Which of 8 crystals of space group Imm2 has an effective hole mass of 0.615 mₑ, within 0.040 mₑ? The effective hole mass is calculated for one candidate at a time with PBE in VASP. From earlier calculations, the band gap values are as follows.

<table>
<tr><th>candidate</th><th>band gap (eV)</th></tr>
<tr><td>BaZrAl2O6</td><td>3.31</td></tr>
<tr><td>SiGeC14</td><td>1.55</td></tr>
<tr><td>BaHfAl2O6</td><td>3.90</td></tr>
<tr><td>Ga3In2P5</td><td>0.89</td></tr>
<tr><td>Zr2HfNi3Sn3</td><td>0.44</td></tr>
<tr><td>Zn4CdTe4S</td><td>0.88</td></tr>
<tr><td>LiAgPdO2</td><td>0.71</td></tr>
<tr><td>BaTiAl2O6</td><td>2.08</td></tr>
</table>

For crystals of space group Imm2, previous results link a larger band gap to a larger effective hole mass in most cases, which informs the next choice.

The search starts with BaHfAl2O6, which gives 1.186 mₑ. Since the value is above the target, a candidate with a smaller band gap follows: BaTiAl2O6, at 2.08 eV. Result: 1.210 mₑ. BaTiAl2O6 does not follow the rule of thumb: its result moved away from the target. Other factors besides band gap play a part. To bring the value down, Zr2HfNi3Sn3 is taken next, with a smaller band gap of 0.44 eV. It gives 0.597 mₑ. This is the crystal sought, and the search ends.